## GaN (wurtzite): the pressure required for a specified volume per atom

We searched for the pressure that brought the volume per atom of GaN (wurtzite) to 11.1 Å³, within 0.1 Å³, using PBEsol+D3(BJ) calculations performed with GPAW 26.7.0. The grid of settings comprised 0, 4, 8 and 12 GPa only.

The first run, at 0 GPa, gave 11.7 Å³. The run so far had given a value that was too high. The next setting, 4 GPa, was taken on the side indicated because pressure lowers the volume per atom. It yielded 11.4 Å³.

A linear estimate from the last two runs placed the target near 8.0 GPa, so the next run was made at 8 GPa, the closest available setting. It gave 11.3 Å³. The change was in the right direction but insufficient. Continuing to 12 GPa gave 11.1 Å³. This was within the tolerance, and the search ended.

For reference, the runs were collected in the table below, arranged in the sequence in which they were made.

```json
[
  {"pressure (GPa)": 0, "volume per atom (Å³)": 11.7},
  {"pressure (GPa)": 4, "volume per atom (Å³)": 11.4},
  {"pressure (GPa)": 8, "volume per atom (Å³)": 11.3},
  {"pressure (GPa)": 12, "volume per atom (Å³)": 11.1}
]
```